Which strain along [010] under uniaxial stress gives MgGeO3 (Cmcm) a minimum direct gap of 2.793 eV, within 0.006 eV? Calculations with PBEsol in the unnamed code will tell us. Our options for the calculation are 0, +0.75, +1.5 and +2.25 %. Any answer has to be one of these.

First we try +1.5 %, which gives 2.708 eV. Too low, then. With a single point there's no telling which direction helps, so we try +0.75 % and get 2.752 eV.

A straight line through the last two runs hits the target at about +0.05 %. The nearest available setting is 0 %, and there we get 2.791 eV. That is within the tolerance, so we stop.